Calculations with PET-MAD-S 1.6+D3(BJ) in UPET determine at which share of Se replaced by S the lattice parameter b of BiSbTeSe2 (P2/m) comes to 4.160 Å within 0.004 Å. The available settings are limited to 0, 25, 50, 75 and 100 %.

At 0 %, the first calculation yields 4.182 Å. Since the first run starts from the edge of the range and gives too high a value, the search can only move one way. The run with 50 % follows and gives 4.148 Å. The last two runs define a straight line that meets the target at about 32 %. We therefore calculate at 25 %, the nearest option, which gives 4.162 Å. The result meets the target of 4.160 Å within the tolerance, so the search stops after three runs.